SiP (single layer): the share of P replaced by As that gives a chosen lattice parameter b

This section asks which share of P replaced by As gives SiP (single layer) a lattice parameter b of 21.07 Å, within 0.04 Å, and answers it with PET-OMAD-S calculations in UPET. Calculations can be done at 0, 33.3, 50, 83.3 and 100 % and at no other setting.

The first value, obtained at 0 %, is 20.37 Å. A value that is too low at the outermost setting leaves a single direction open. The search therefore continues with 50 % and obtains 20.75 Å.

The last change went the right way without reaching the target. Continuing to 100 % gives 21.16 Å. A linear estimate from the last two runs puts the target at about 89 %. The nearest available setting, 83.3 %, gives 21.05 Å. This is within the tolerance, and the search ends.